### Target substitution energy search across point defects in crystals that contain lithium

Goal: find which of 9 point defects in crystals that contain lithium has a substitution energy of 4.3 eV, within 0.2 eV. We calculate the substitution energy one candidate at a time with PET-OMat-S+D3(BJ) in UPET. Earlier calculations supply the change in volume per atom of the candidates. They appear in the following table.

| candidate | crystal structure | defect | change in volume (%) |
|---|---|---|---|
| LiZnP | half-Heusler | Mg-doped, cell of 48 atoms | 1.0 |
| RbLi2H3 | P-3m1 | Zn-doped, cell of 24 atoms | 2.1 |
| LiAlO2 | R-3m | Si-doped, −0.75% biaxial strain in the (0001) plane, cell of 28 atoms | 0.0 |
| Li3PSeS3 | Cm | Cl-doped, cell of 64 atoms | 0.2 |
| KLiNb2O6 | C2 | Ti-doped, cell of 30 atoms | -3.7 |
| Li2AlInSe4 | I-4 | Ga-doped, cell of 32 atoms | 0.2 |
| KLiTaNbO6 | R3 | Sr-doped, cell of 40 atoms | 0.0 |
| CaLi3MnN3 | R-3 | Sb-doped, cell of 32 atoms | 0.9 |
| LiTaO3 | R3c | Pb-doped, cell of 40 atoms | 5.7 |

Among point defects in crystals that contain lithium, a larger change in volume per atom mostly goes with a higher substitution energy, according to earlier results. The search uses this to pick candidates.

First candidate: Ga-doped Li2AlInSe4. Its substitution energy comes out at 0.7 eV.

Since the value is too low, we try Pb-doped LiTaO3, which has a larger change in volume per atom (5.7 %). Result: 4.2 eV.

That settles it. This crystal is the one sought, found after two runs.